Among 16 films with (11-20) faces that contain selenium, one with a minimum direct gap of 2.421 eV, within 0.070 eV, is sought. Calculations use LDA in CP2K, one candidate per run. The table lists the mean nearest-neighbour distance of every candidate, taken from earlier calculations.

```
candidate           crystal structure   film  mean nearest-neighbour distance (Å)
Cd2HgTe2Se(11-20)                P3m1  9.0 Å                                2.676
Zn2SeS(11-20)                     R3m  7.8 Å                                2.285
MgZnSeS(11-20)                   P3m1  8.1 Å                                2.347
Cd2SeS(11-20)                    P3m1  6.3 Å                                2.495
ZnHgSe2(11-20)                    R3m  8.3 Å                                2.441
SnPbTeSe(11-20)                   R3m  4.4 Å                                2.784
Zn2TeSe(11-20)                   P3m1  4.1 Å                                2.399
Pb2SeS(11-20)                     R3m  8.4 Å                                2.720
InAgSe2(11-20)                   P3m1  4.3 Å                                2.508
GeSnTeSe(11-20)                   R3m  8.3 Å                                2.661
Cd2TeSe(11-20)                    R3m  6.7 Å                                2.626
Zn3Cd2Se2S3(11-20)                R3m  5.9 Å                                2.327
CdPbSeS(11-20)                    R3m  4.0 Å                                2.562
AlTlSeS(11-20)                    R3m  3.7 Å                                2.505
Ge2SnTe2Se(11-20)                P3m1  4.2 Å                                2.688
ZnCdSe2(11-20)                   P3m1  4.1 Å                                2.403
```

Earlier results for films with (11-20) faces that contain selenium show that those with a larger mean nearest-neighbour distance mostly have a smaller minimum direct gap. This guides the choice of the next candidate.

MgZnSeS(11-20) is calculated first and gives 2.533 eV. The result is above target. Next is Zn2TeSe(11-20), with a larger mean nearest-neighbour distance of 2.399 Å, giving 2.876 eV. The rule of thumb fails for Zn2TeSe(11-20): its result is further from the target. Factors besides mean nearest-neighbour distance play a part. AlTlSeS(11-20) follows, chosen for its larger mean nearest-neighbour distance of 2.505 Å. Result: 1.587 eV. Linear estimate: mean nearest-neighbour distance near 2.436 Å. The nearest remaining candidate, ZnHgSe2(11-20) at 2.441 Å, gives 1.089 eV. For ZnHgSe2(11-20), the result departs from the target despite its mean nearest-neighbour distance. The search goes on. ZnCdSe2(11-20) follows, chosen for its smaller mean nearest-neighbour distance of 2.403 Å. Result: 2.460 eV. With this result inside the tolerance, this crystal is the answer. The search ends.